### Which of the crystals of three elements has the Debye temperature we are after

To find which of 10 crystals of three elements reaches a Debye temperature of 342.62 K (within 20.00 K), I calculated candidates one after the other using PBEsol in VASP.

I have listed the volume per atom for every candidate below, as known from earlier calculations.

| candidate | structure | volume per atom (Å³) |
|---|---|---|
| ScNiAs | half-Heusler | 15.9 |
| Na3LiCl4 | Pm-3m | 20.8 |
| ZnWO4 | P2/c | 11.0 |
| Ta2MoB6 | R-3m | 8.9 |
| Cs3KCl4 | Pm-3m | 39.1 |
| NbMo2B6 | R-3m | 8.8 |
| SrAl2Te4 | I422 | 32.0 |
| Mg3CdO4 | P3m1 | 12.9 |
| SrPd2As2 | I4/mmm | 19.4 |
| NbInPt | half-Heusler | 19.8 |

For crystals of three elements, previous results suggest that the volume per atom and the Debye temperature mostly move in opposite directions. Candidates with a larger volume per atom should therefore have a lower Debye temperature, and I chose on that basis.

Ta2MoB6 came first and gave 672.96 K. Since the result was too high, I moved to a crystal with a larger volume per atom, Na3LiCl4 (20.8 Å³), and got 332.09 K. This one fits, and the search ended after two runs.